Calculations with PBE in VASP 6.6.1 are used to find out at which strain along [0001] under uniaxial stress the density of MgGeN2 (R-3m) equals 5.335 g/cm³, within 0.005 g/cm³. Only the following settings are available for runs: -0.8, 0, +0.8 and +1.6 %.

The first run, at 0 %, gives 5.304 g/cm³. Here stretching a crystal usually lowers its density. With the value so far too low, that places the next run at −0.8 %, and the result there is 5.338 g/cm³. This result is close enough to the target of 5.335 g/cm³, and we stop here after two runs. Between the runs, interpolation puts the exact target of 5.335 g/cm³ at about −0.729 %.